This search finds the biaxial strain in the (0001) plane that gives GaBP2 (P3m1) a strain normal to the plane of -0.419 %, within 0.040 %. Each run is a PBE+D3(BJ) calculation in GPAW 26.7.0. Calculations are available only at -1.6, -0.8, +0.8 and +1.6 %.

The search starts at +0.8 %, which gives -0.208 %. The current value is too high, and a crystal that is stretched in a plane usually gets thinner across it. This points to +1.6 % as the next setting. It gives -0.411 %. This is within the tolerance, so the search ends.